Worked exercise: using PBEsol+D3 in SIESTA, determine the pressure for which the mean nearest-neighbour distance of NaNO2 (Imm2) equals 1.5396 Å to within 0.0020 Å. The settings at which a run can be made are 0, 2.5, 5 and 10 GPa, and none besides.

We begin at 2.5 GPa and obtain 1.5513 Å. As the current value is too high and pressure usually brings the atoms closer together, the search moves to 5 GPa. This gives 1.5387 Å. This is within the tolerance, so the search stops here. By interpolation between the runs made, the value would equal 1.5396 Å at roughly 4.82 GPa.